Target density 8.00 g/cm³, tolerance 0.20 g/cm³, among 10 crystals of space group C222. Calculations one candidate at a time, PBEsol in GPAW. Known in advance for all candidates: the mean atomic mass.

| candidate | mean atomic mass (u) |
|---|---|
| Zr2HfSiO8 | 43.1 |
| Sc2NbVGa4Sb4 | 83.3 |
| Al8NiCuIr2 | 60.2 |
| CoCuSn8 | 107.2 |
| Si3GeC2 | 30.2 |
| ZrSi3O8 | 25.3 |
| Ta2MoSi6 | 69.6 |
| SrCa3Si8 | 36.0 |
| Zn5TeSeS3 | 63.0 |
| Al4Pt2W3 | 116.6 |

For crystals of space group C222, mean atomic mass and density have mostly risen together in earlier results: a higher mean atomic mass, a higher density. Candidates are picked accordingly.

The first candidate, Sc2NbVGa4Sb4, gives 7.33 g/cm³. A higher mean atomic mass should raise the result. Candidate CoCuSn8 (107.2 u) gives 7.96 g/cm³. This crystal is the one sought. Search complete.